The question here is which share of P replaced by As gives Mg3P2 (Pn-3m) a mean nearest-neighbour distance of 2.6163 Å, to within 0.0040 Å. Calculations with PBEsol, run in Quantum ESPRESSO 7.5, are used to answer it. Calculations are available only at the following settings: 0, 25, 50, 75 and 100 %.

We begin at 0 %, which yields 2.5901 Å. The starting setting was the most extreme one available, and the value it produced was too low. It follows that the answer must lie among the settings on one side only. The next step therefore takes 25 %, with the result 2.5930 Å. The change was in the right sense but too small. A run further along, at 75 %, returns 2.6151 Å. This value satisfies the tolerance, so the protocol stops at this point.